### Setting the Debye temperature of In2AsP (P3m1) by varying the share of As replaced by Sb

At what share of As replaced by Sb does the Debye temperature of In2AsP (P3m1) reach 249.02 K, to within 2.00 K? We answer this with PBE calculations in the unnamed plane-wave code. Calculations are available only at 0, 33.3, 66.7 and 100 %, so the answer has to be one of these settings.

The first run, at 0 %, gives 254.16 K. Starting from the end of the range gave a value that was too high. That leaves settings on one side only. With 33.3 % the result is 242.81 K. Neither 0 % nor 33.3 % gives a result within the tolerance, although 249.02 K lies between their results and the two are adjacent settings. The best we can report is 0 %, with 254.16 K. A linear estimate places the target near 15 %.